### Searching crystals of space group R3m for a given minimum direct gap

Problem: which of the 13 crystals of space group R3m has a minimum direct gap of 0.8 eV, to within 0.2 eV? The minimum direct gap is calculated with LDA in GPAW 26.7.0, one candidate at a time. Before these calculations, the structures were relaxed with PBEsol.

Known values of mean atomic mass for the candidates:

| candidate | mean atomic mass (u) |
|---|---|
| KCNO | 20 |
| YInSeS | 79 |
| MgZnSeS | 50 |
| RbLiIBr | 75 |
| LiCNO | 12 |
| HfTiPb2O6 | 74 |
| KSe3I | 81 |
| Al2Ga2SbAs3 | 67 |
| B2PN | 17 |
| NaCNO | 16 |
| Cd2SeS | 84 |
| GaInO3 | 47 |
| InAlN2 | 42 |

We are guided by earlier results for crystals of space group R3m: where the mean atomic mass is higher, the minimum direct gap is mostly smaller.

The first candidate is B2PN. Its minimum direct gap comes out at 1.5 eV. Since the value exceeds the target, we choose a higher mean atomic mass: KCNO (20 u), which gives 4.4 eV. Contrary to the rule of thumb, KCNO took the result further from the target. The mean atomic mass alone does not decide the matter, and we go on. Since the value exceeds the target, we choose a higher mean atomic mass: Cd2SeS (84 u), which gives 0.4 eV. Linearly, the target corresponds to a mean atomic mass of about 78 u. Among the remaining crystals, YInSeS, with 79 u, is nearest. It gives 1.7 eV. From the last two results, a straight line places the target at about 82 u in mean atomic mass. We take KSe3I (81 u) and obtain 0.9 eV. That matches the target within the tolerance, and the search is complete after five runs.